### Dependence of the maximum gap near the Fermi level of CaCd2C3N6 (C2/m) on the share of N replaced by O

This section determines the share of N replaced by O that brings the maximum gap near the Fermi level of CaCd2C3N6 (C2/m) to 1.7 eV, to within 0.1 eV, using rev-vdW-DF2 as implemented in CP2K. The crystal structures were relaxed beforehand with a different method, r2SCAN. Calculations are available only at the settings 0, 5.56, 8.33 and 16.67 %.

The first run, at 5.56 %, gives 2.2 eV. A second point is needed, as the value is too high but one run cannot show which way to go. At 0 %, the result is 2.5 eV. A straight line through the last two runs reaches the target at about 14.8 %. The nearest available setting is 16.67 %, which gives 1.8 eV. This is close enough to the target of 1.7 eV, and the search stops.

The table below lists all runs described above, in the order in which they were carried out.

```
share replaced (%)  max. gap near the Fermi level (eV)
5.56                                               2.2
0                                                  2.5
16.67                                              1.8
```